# Finding the share of Nb replaced by Zr at which NbAs (I4_1md) reached a chosen lattice parameter a

In this example we wanted to know at which share of Nb replaced by Zr the lattice parameter a of NbAs (I4_1md) reached 3.4731 Å, within 0.0020 Å. We answered this with PBE calculations in VASP. We restricted ourselves to 0, 5.56, 10 and 25 %, because no calculations could be carried out at any other setting.

Our first run was at 10 %. It gave 3.4876 Å. The result was too high. With only one point we could not know which way to go, so a second run at 25 % followed. It gave 3.5039 Å. The change went against us, so we tried 5.56 % on the opposite side. It gave 3.4781 Å. A linear estimate from the last two runs put the target near 1.8 %. We used 0 %, the closest setting we could take, and obtained 3.4732 Å. This met the target of 3.4731 Å within the tolerance, so we stopped.